Among 11 crystals that contain tantalum, a crystal with a transverse speed of sound of 4.992 km/s within 0.070 km/s is sought. The transverse speed of sound is calculated for one candidate at a time, with MACE-MPA-0 in MACE.

For each candidate, the volume per atom has been obtained in earlier calculations. The values are as follows.

```
candidate,volume per atom (Å³)
LaScTa2O8 (P2),13.17
TaV4C5 (I4/mmm),9.53
Ba2TaRuO6 (P4/mmm),14.02
TaNb2CoRu8 (Cm),14.73
LaTaGe2O8 (I-4m2),12.99
Ta12Ga3Ge (Fm-3),16.67
TaPt4Ge (P-6m2),16.16
TaSiC2 (P6_3mc),12.47
TaMoN2 (Pmm2),10.48
TaO2 (Pa-3),11.01
TaMoC2 (P4/mmm),10.87
```

A trend is known from earlier results for crystals that contain tantalum: a larger volume per atom mostly goes with a lower transverse speed of sound. It is applied here to guide the choice. The first candidate is Ba2TaRuO6, with a calculated transverse speed of sound of 3.039 km/s. A smaller volume per atom is sought because the last value is too low. The candidate TaV4C5 (9.53 Å³) is taken and gives 5.004 km/s. This is the crystal that was looked for. The search is concluded after two runs.